The target was a maximum zone-centre phonon frequency without LO shift of 521 cm⁻¹, within 10 cm⁻¹. The candidates were 13 crystals that contain mercury. I calculated one at a time, with PBEsol in the unnamed plane-wave code. These are the mean nearest-neighbour distances from earlier calculations, one per candidate.

```
candidate          mean nearest-neighbour distance (Å)
Hg3TeSeS (Imm2)                                 2.6410
Mg2Cd2HgTe5 (R3m)                               2.7983
Na4HgP2 (R-3m)                                  2.6814
MgHgO2 (P3m1)                                   2.0279
Hg3Se2S (P3m1)                                  2.6068
ZnCd2Hg2S5 (Cm)                                 2.4461
MgCdHg3Te5 (Imm2)                               2.8061
Cd5HgS6 (P3m1)                                  2.5240
Hg3BN3 (P4/mmm)                                 1.9510
BeCdHgSe3 (P3m1)                                2.4248
MgHgS2 (Cm)                                     2.4682
Zn3HgSe2S2 (P3m1)                               2.3828
Cd5HgTe6 (P3m1)                                 2.8108
```

The choice follows a trend seen for crystals that contain mercury: where the mean nearest-neighbour distance is larger, the maximum zone-centre phonon frequency without LO shift is mostly lower.

The first run was for MgCdHg3Te5. It gave a maximum zone-centre phonon frequency without LO shift of 258 cm⁻¹. That is too low, so I picked a crystal with a smaller mean nearest-neighbour distance: Hg3Se2S, at 2.6068 Å. It gave 265 cm⁻¹. The result was below the target. So I went to a smaller mean nearest-neighbour distance and chose BeCdHgSe3 (2.4248 Å). That gave 517 cm⁻¹. This one fits, so I stopped here.